Finding the pressure that gives Al2GaInO6 (R3) a chosen band gap

Calculations with HSE06@PBE in GPAW seek the pressure at which the band gap of Al2GaInO6 (R3) equals 5.149 eV, within 0.010 eV. The calculations used structures relaxed beforehand with PBEsol. The possible settings are 0, 2, 4 and 6 GPa. Values between them were not calculated.

The first run is made at 0 GPa. The result is 4.903 eV. A result that is too low at an extreme setting leaves settings on one side only. The search therefore continued with 4 GPa. This run gave 5.068 eV. The last two runs define a straight line. It meets the target at about 6.0 GPa. The next run is at 6 GPa, the nearest setting. The result is 5.145 eV. This is close enough to the target. The search took three runs in all.